At which biaxial strain in the (001) plane does the electronic permittivity of TlI (rock salt) reach 5.55, within 0.01? This is answered here by calculations with PBE in the unnamed plane-wave code. For this question, results exist at -0.5, 0, +0.5 and +1 % only.

The search starts at 0 %, and the value there is 5.51. Too low so far. A second point is needed to see the direction, and the run at +1 % gives 5.39. From the last two runs, a linear estimate places the target at roughly -0.33 %. The next run is at -0.5 %, the closest available setting, and yields 5.57. For this case no setting is good enough. The target of 5.55 lies between the results for -0.5 % and 0 %, neighbours in the list of settings, and both miss it by more than the tolerance. -0.5 % comes closest, at 5.57, and a straight line through the two results meets the target at about -0.33 %.

The table below lists every run described above, in the order in which it was carried out.

\begin{tabular}{lr}
\hline
strain (\%) & electronic relative permittivity \\
\hline
0 & 5.51 \\
1 & 5.39 \\
-0.5 & 5.57 \\
\hline
\end{tabular}